**Looking through crystals of space group P3m1 to match a required longitudinal speed of sound**

Among 12 crystals of space group P3m1, the aim was to find one with a longitudinal speed of sound of 4.34 km/s, within 0.10 km/s. Each candidate was calculated separately with PET-OMat-S in UPET 0.3.1.

For all candidates, the mean atomic mass was already available, as shown in the table.

| candidate | mean atomic mass (u) |
|---|---|
| Fe3CoNi2 | 57.31 |
| ZrNbCN | 52.54 |
| NiAuPd2 | 117.13 |
| Cd5HgSe4S2 | 95.22 |
| CdGeAsN | 68.49 |
| Si3Ge2Sn | 58.04 |
| Mg2ZnCdTe4 | 92.10 |
| AlCuAg2 | 76.57 |
| NiCu2Ir | 94.50 |
| TaNbCrN3 | 61.31 |
| Ti3Al2W3C4 | 66.43 |
| Al2GaAs2N | 47.92 |

Since earlier results for crystals of space group P3m1 mostly paired a higher mean atomic mass with a lower longitudinal speed of sound, this was used to decide which candidate to try.

The first calculation was for Cd5HgSe4S2, and the result was 3.49 km/s. To bring the value up, a candidate with a lower mean atomic mass was needed. The choice was Mg2ZnCdTe4, at 92.10 u, and its result was 3.46 km/s. For Mg2ZnCdTe4, the result went the wrong way, against the rule of thumb. The mean atomic mass was therefore not the whole story, and the search continued. Because the result was too low, the search turned to a lower mean atomic mass. AlCuAg2, with a mean atomic mass of 76.57 u, gave 4.04 km/s. The last two results, joined by a straight line, pointed to a mean atomic mass of about 68.54 u. The next candidate was therefore CdGeAsN, with 68.49 u, and it gave 4.33 km/s. This was the crystal that was being looked for, so the search ended.